**Matching a target formation energy within a set of crystals of 5 elements**

This page tracks a search through 8 crystals of 5 elements for a formation energy of −0.589 eV/atom within 0.090 eV/atom, with each candidate calculated separately in MACE 0.3.16 at the MACE-MPA-0 level.

For each candidate, the volume per atom is known from earlier work, and the table below summarises it.

\begin{tabular}{lrr}
\hline
candidate & structure & volume per atom (Å³) \\
\hline
Sc2GaIn3Cu6O12 & P-31m & 13.5 \\
SrHfTiSnO6 & F-43m & 13.2 \\
SrLi8MgB4O12 & P2/m & 10.2 \\
Ca4TaNbAl2O12 & I4/mmm & 12.0 \\
ScAlGaInO6 & R3 & 10.8 \\
Mg4Zn3HgTe6Se2 & Cm & 31.3 \\
Sr3ZrTiRuO9 & P3m1 & 13.2 \\
Zn3CdTe2SeS & Pmm2 & 27.3 \\
\hline
\end{tabular}

The choice is guided by a pattern seen in earlier results for crystals of 5 elements: a larger volume per atom mostly comes with a higher formation energy. A first calculation for Sc2GaIn3Cu6O12 gives a formation energy of −1.698 eV/atom. Below target. A candidate with a larger volume per atom is taken: Zn3CdTe2SeS, volume per atom = 27.3 Å³, giving −0.572 eV/atom. That matches the target of −0.589 eV/atom closely enough, and this crystal is the one the search was after.